This search looks for the biaxial strain in its plane at which ZrTiSe4 (single layer) has a film height of 3.14 Å, within 0.01 Å. Each run uses PET-OMat-S in UPET 0.3.1. Runs are available only at -1.6, -0.8, 0, +0.8 and +1.6 %.

Run one is at 0 % and gives 3.19 Å. The value exceeds the target. With only one run the direction is unclear. At +0.8 %, the second run gives 3.16 Å. The last two runs, joined by a straight line, point to about +1.33 %. The next run is at +1.6 %, the nearest setting. It gives 3.14 Å. This value lies close enough to the target of 3.14 Å. The search is complete.